Task for CaZn2P2 (P-3m1): tune the biaxial strain in the (0001) plane until the in-plane stress hits −3.035 GPa, within 0.400 GPa. All runs use LDA in CP2K 2026.2. The only settings we can calculate are -2, -1, +1 and +2 %.

Starting point +2 %. Result: 3.507 GPa. So far the value is too high, and more stretching needs more tensile stress. This points to +1 % as the next setting. It gives 1.840 GPa. A straight line through the last two runs reaches the target at about −1.9 %. The nearest available setting is −2 %, and it gives −4.270 GPa. Drawing a straight line through the last two points puts the target near −1.4 %. At −1 %, the nearest option, we obtain −2.046 GPa. The target of −3.035 GPa lies between the results for −2 % and −1 %, which are neighbouring settings, but neither result falls within the tolerance. The closest is −1 %, with −2.046 GPa. A straight line between the two results reaches the target at about −1.4 %. The search ends without a match.